**Search over biaxial strain in the (010) plane for a target minimum direct gap in Cd4B3SbO10 (Cm)**

Calculations with LDA in CP2K were used to establish at which biaxial strain in the (010) plane the minimum direct gap of Cd4B3SbO10 (Cm) comes to 2.58 eV, with a tolerance of 0.01 eV. The geometries were taken from an earlier relaxation with PBE. The runs are restricted to the settings -3, -2, -1 and 0 %.

An initial calculation at 0 % resulted in 2.53 eV. The first run was made at the extreme end of the available settings, and its result was too low. Only settings on one side therefore remain, and -2 % was taken next. It gave 2.63 eV. Joining the last two results by a straight line puts the target at roughly -1.0 %. At -1 %, the nearest available setting, the result was 2.58 eV. This lies within the tolerance, and the search was completed.

The runs are summarised below in chronological order.

<table>
<tr><th>strain (%)</th><th>minimum direct gap (eV)</th></tr>
<tr><td>0</td><td>2.53</td></tr>
<tr><td>-2</td><td>2.63</td></tr>
<tr><td>-1</td><td>2.58</td></tr>
</table>